# Searching crystals of two elements for the desired density

The aim here is to find which of 11 crystals of two elements has a density of 11.6 g/cm³ within 0.6 g/cm³, calculating the density with r2SCAN in the unnamed plane-wave code for one candidate at a time.

The mean atomic mass, already known for each candidate, is listed in the following table.

```
candidate    structure  mean atomic mass (u)
Au5Sn              R32                   184
AlNi             P2_13                    43
TaSi2             Fddd                    79
AlPt3       Cu3Au type                   153
Si5Ge3              Cm                    45
LiC6            P6/mmm                    11
Mg3Bi2           P-3m1                    98
TaSi2           P6_422                    79
AgRu              R-3m                   104
BeS        zinc blende                    21
Ti3N2             R-3m                    34
```

Earlier results for crystals of two elements show that those with a higher mean atomic mass mostly have a higher density, and this guided the choice of candidates.

1. For TaSi2 (P6_422), the first candidate, the calculated density is 9.1 g/cm³.
2. Being too low, the result leads to AgRu, a candidate with a higher mean atomic mass of 104 u. Its calculation gives 11.4 g/cm³.

That matches 11.6 g/cm³ within the tolerance, so this crystal is the one being looked for.